Search for a target shear modulus among crystals of space group Imm2

Among 11 crystals of space group Imm2, a crystal is sought whose shear modulus equals 61 GPa, within 2 GPa. Each candidate is calculated in turn with PET-MAD-S 1.6+D3(BJ) in UPET 0.3.1. The following table lists the volume per atom of each candidate, known from earlier calculations.

| candidate | volume per atom (Å³) |
|---|---|
| Ga3SbAsP | 23.42 |
| Al4GaP5 | 20.18 |
| W3MoO8 | 11.74 |
| Al3SbAsP | 23.77 |
| In3SbAsP | 29.07 |
| Cd4HgS5 | 25.14 |
| Zn5Hg2Te6Se | 28.82 |
| Mg4HgTe5 | 33.42 |
| TaNbN2 | 10.72 |
| Mg5Hg2Te6Se | 32.44 |
| AlGa2Sb2As | 26.46 |

Earlier results for crystals of space group Imm2 show that those with a larger volume per atom mostly have a lower shear modulus, and this guides the choice.

As a starting point, Al3SbAsP is calculated, giving a shear modulus of 37 GPa. Because the last result is too low, Al4GaP5 is chosen next for its smaller volume per atom, 20.18 Å³. It yields 49 GPa. A smaller volume per atom is needed after this low result, and W3MoO8, at 11.74 Å³, is calculated next, giving 60 GPa. With this value inside the tolerance, the search is complete after three runs.